# Finding the right biaxial strain in the (001) plane for the strain normal to the plane of MgZnO2 (P4/mmm)

For MgZnO2 (P4/mmm), we want a strain normal to the plane of 2.9 % (within 0.3 %) and ask which biaxial strain in the (001) plane gives it. Calculations with PBEsol in VASP 6.6.1 were used to find out. Only the settings -3, -1.5, +1.5 and +3 % were possible for the runs.

At +3 %, the result is -2.4 %. Our current value is too low. From physics we expect that a crystal that is stretched in a plane usually gets thinner across it. Following that, we chose +1.5 %, and it gave -1.2 %. A straight line through the last two runs reaches the target at about -3.6 %. The nearest setting we can use is -3 %, and it gives 2.9 %. We stopped here, since this result is within the tolerance. In total the search took three runs.